We want to find the biaxial strain in the (001) plane at which the mean nearest-neighbour distance of Hf3CoRu2As3 (Amm2) reaches 2.552 Å, within 0.001 Å. To answer this, we run MACE-MPA-0 calculations in MACE 0.3.16. Calculations can be run only at the settings -0.75, 0, +0.75 and +1.5 %.

The first run, at 0 %, gives 2.547 Å.

We know that stretching a crystal usually moves its atoms apart. With the current value too low, this points to +1.5 % as the next setting, and the run there gives 2.552 Å.

This is within the tolerance, so the search ends here.